For Ru2Si (Pnma), we look for the biaxial strain in the (100) plane that gives a volume per atom of 13.3 Å³ within 0.1 Å³, using r2SCAN calculations in the unnamed plane-wave code. The setup permits runs at -1, 0, +1 and +2 %. No intermediate or further settings enter the calculation.

We start at -1 % and obtain 12.9 Å³. So far the value is too low. We know that stretching a crystal usually gives it more volume. The next run therefore uses +1 % and returns 13.1 Å³.

The value moves toward the target but falls short, so we go further, to +2 %, and obtain 13.3 Å³. The result meets the target of 13.3 Å³ within the tolerance, so the search stops here.